This entry determines, by calculations with PET-OMAD-S in UPET, the biaxial strain in the (100) plane that brings the density of ZrTi2TaSi4 (Pmmm) to 6.63 g/cm³ within 0.01 g/cm³. Calculations are available at the following settings only: -3.6, -2.4, -1.2 and 0 %.

Starting at 0 %, one obtains 6.49 g/cm³.

The search has so far produced a value that is too low. Because stretching a crystal usually lowers its density, it proceeds to −1.2 %, where the result is 6.57 g/cm³.

Drawing a straight line through the two latest results gives roughly −2.1 %. The run is made at −2.4 %, the nearest available, and returns 6.63 g/cm³.

The result meets the target within the tolerance, and the search stops here, after three runs.